### Biaxial strain in the (001) plane required for a target minimum direct gap in SnO2 (rutile)

Calculations with PBE in FLEUR were used to find the biaxial strain in the (001) plane at which the minimum direct gap of SnO2 (rutile) came to 0.61 eV, to within 0.02 eV. Runs were available for -3, -1.5, 0, +1.5 and +3 %, and only for these.

At -3 %, the starting point, the result was 0.98 eV. Next came -1.5 %, which gave 0.84 eV. It was chosen because the first run, made at an extreme setting, had given a value that was too high, leaving settings on one side only. From the last two runs, a linear estimate placed the target near +1.0 %. Since +1.5 % was the closest available setting, it was used, giving 0.60 eV. The search ended here, since the result was within the tolerance.